The aim was to identify, among 12 crystals that contain cadmium, a crystal whose formation energy is -0.694 eV/atom to within 0.060 eV/atom, with each candidate calculated in turn by SevenNet-l3i5 in SevenNet.

For each candidate, the table below gives the mean nearest-neighbour distance obtained in earlier calculations.

```
candidate          mean nearest-neighbour distance (Å)
CdFe2Ru (Heusler)                                 2.67
Zn2Cd2SeS3 (P3m1)                                 2.45
Zn5CdTe5O (P3m1)                                  2.53
Mg4ZnCd2O7 (Cm)                                   2.12
Cd2ClOF (Cmme)                                    2.31
CdTe (P3_221)                                     2.90
Ga2CdSe4 (I-4)                                    2.49
CdPbSeS (I-4m2)                                   2.78
CdCu2GeTe4 (Ama2)                                 2.64
Mg2Zn4CdSnO8 (P1)                                 2.03
Cd4Te2SeS (Amm2)                                  2.69
ZnCd3O4 (Pm-3m)                                   2.35
```

Since earlier results for crystals that contain cadmium show that a larger mean nearest-neighbour distance mostly goes with a higher formation energy, the candidates are chosen with this in mind.

A first calculation for Cd4Te2SeS gives -0.531 eV/atom.

With the result above the target, we turned to CdCu2GeTe4, whose mean nearest-neighbour distance of 2.64 Å is smaller, and found -0.181 eV/atom.

This result for CdCu2GeTe4 goes against the rule of thumb, moving away from the target, and so the mean nearest-neighbour distance cannot be all that matters. Being too high, this led us to a candidate with a smaller mean nearest-neighbour distance, namely Zn2Cd2SeS3 (2.45 Å), for which the calculation gives -0.667 eV/atom.

This matches the target of -0.694 eV/atom within the tolerance, so this crystal is the one in question.